My target is a density of 11.581 g/cm³ for Hf2VCN2 (Immm), with a tolerance of 0.030 g/cm³. I vary the biaxial strain in the (001) plane and calculate each setting with PET-MAD-S 1.6 in UPET 0.3.1. I can only run calculations at the following settings: -2.4, -1.2, 0, +1.2 and +2.4 %.

I started at +1.2 %, which gives 11.114 g/cm³. The value so far was too low. Since stretching a crystal usually lowers its density, I moved to 0 %, on the side this points to, and obtained 11.275 g/cm³. A straight line through the last two runs reaches the target at about -2.3 %. The nearest available setting is -2.4 %, which gives 11.588 g/cm³. This meets the target within the tolerance, so I concluded the search after three runs.